Adjusting the share of Ge replaced by C to set the Young's modulus of SiGe (zinc blende)

Using CP2K with PBE, we search for the share of Ge replaced by C at which the Young's modulus of SiGe (zinc blende) comes to 163.65 GPa within 10.00 GPa. The calculations are limited to a fixed set of settings, namely 0, 25, 75 and 100 %.

A first calculation at 0 % yields 136.16 GPa. With the first run already at an end of the range and its value too low, there was just one direction left to go. Moving that way to 75 % gave 274.06 GPa. A straight line through the last two runs reaches the target at about 15 %. The nearest available setting is 25 %, which gives 160.52 GPa. That is within the tolerance, so the search stops here.

The runs discussed so far are gathered below, listed in the sequence in which they were done.

| share replaced (%) | Young's modulus (GPa) |
|---|---|
| 0 | 136.16 |
| 75 | 274.06 |
| 25 | 160.52 |